The task is to find, among 12 crystals that contain oxygen, a crystal with a band gap of 2.7 eV, to within 0.2 eV, calculating one candidate at a time with PBE+D3(BJ) in the unnamed code. Earlier calculations provide the volume per atom for all of the candidates, collected in this table:

```
candidate	structure	volume per atom (Å³)
SnO	Pmn2_1	18.7
ZrO2	P4_2/nmc	11.3
Li2O	antifluorite	7.7
Sn3O4	Pmmm	18.0
BaTiO3	Amm2	13.0
LaRuAsO	P4/nmm	17.7
HfO2	P4_2/nmc	11.2
Ba2HfO4	I4/mmm	16.7
HCO2	Pbca	9.8
Al2O3	R-3c	8.6
H4C2O	P2_1/c	9.1
Al2Te2O	P-3m1	19.8
```

We lean on earlier results for crystals that contain oxygen here, which show that those with a larger volume per atom mostly have a smaller band gap. We start with Li2O, and its band gap comes out as 5.1 eV. We're above the target, so we pick BaTiO3, whose volume per atom of 13.0 Å³ is larger. That gives 2.2 eV. Drawing a straight line through the last two points, the target should sit near a volume per atom of 12.1 Å³. The closest remaining candidate is ZrO2, at 11.3 Å³, which gives 4.0 eV. We were aiming for 2.7 eV, and combining everything computed so far with the rule we searched by, the wanted crystal should have a volume per atom between 11.3 Å³ and 13.0 Å³. The trouble is that no untried candidate lies in that range. Across three runs, the closest value was 2.2 eV, for BaTiO3.